The aim is to find, among 12 crystals of space group Cm, one with a density of 4.87 g/cm³ (tolerance 0.20 g/cm³). Each candidate is calculated in turn with PBEsol in VASP 6.6.1.

Candidates and their mean atomic mass, known beforehand:

| candidate | mean atomic mass (u) |
|---|---|
| Al3Ga3InP7 | 44.41 |
| Sc2AsN | 44.71 |
| BaSrHN | 59.99 |
| Nb3W3C5 | 80.94 |
| Si2Ge7Sn3 | 76.73 |
| Ga5Sb2As3 | 81.69 |
| Si4GeSn3 | 67.64 |
| VZn2AsO7 | 33.51 |
| TaNbSbAs2P | 96.07 |
| LiLu4CuAg2S8 | 77.66 |
| NaLuC4 | 41.00 |
| Y2Sc2AlN5 | 36.47 |

For crystals of space group Cm, earlier results mostly pair a higher mean atomic mass with a higher density, and this guides the search.

For Nb3W3C5, the first candidate, the result is 11.74 g/cm³.

Too high. Next is VZn2AsO7, with the lower mean atomic mass of 33.51 u, giving 4.65 g/cm³.

The last two results, joined by a straight line, suggest a mean atomic mass of roughly 34.98 u. The remaining candidate nearest to it, Y2Sc2AlN5 at 36.47 u, yields 5.01 g/cm³.

That is within tolerance. This crystal is the one looked for, and the search ends.